# Identification of a crystal with a target bulk modulus among crystals of space group Immm

Calculations with LDA in CP2K are used to search 8 crystals of space group Immm for one with a bulk modulus of 82.5 GPa, within 7.0 GPa. Only one candidate is calculated at a time. For each candidate, the mean nearest-neighbour distance has been calculated previously. These values are collected in the table.

```
candidate,mean nearest-neighbour distance (Å)
Sc2AlN3,2.11
SiGeSn2O8,1.84
Ge3Se2S,2.70
Sn3Se2S,2.89
Cd3Se2S,2.73
YSc2N3,2.24
AlIn2N3,2.15
Pb3Se2S,2.94
```

Earlier results for crystals of space group Immm show that those with a larger mean nearest-neighbour distance mostly have a lower bulk modulus. This is used to guide the choice of the next candidate.

The search is begun with Sn3Se2S, for which 60.8 GPa is obtained. As the result is too low, Cd3Se2S is taken next, its mean nearest-neighbour distance of 2.73 Å being smaller. The calculation gives 78.7 GPa. Since the target of 82.5 GPa is met within the tolerance, this crystal is taken as the answer.